Using PBEsol in VASP, I look for the biaxial strain in the (010) plane at which the volume per atom of BaSrHN (Cm) equals 21.0 Å³, within 0.1 Å³. Runs are available at -2, -1, 0, +1 and +2 % and at no other setting.

Starting at 0 %, I obtain 20.4 Å³. The current result is too low. I use the fact that stretching a crystal usually gives it more volume to choose the side, and run +1 %. The result is 20.7 Å³. A straight line through the last two runs reaches the target at about +2.0 %. The nearest setting available is +2 %, and it gives 21.0 Å³. This is within the tolerance of the target, so I stop here after three runs.

The following table gathers the runs described above, listed in the order I ran them.

```
strain (%)  volume per atom (Å³)
0                           20.4
1                           20.7
2                           21.0
```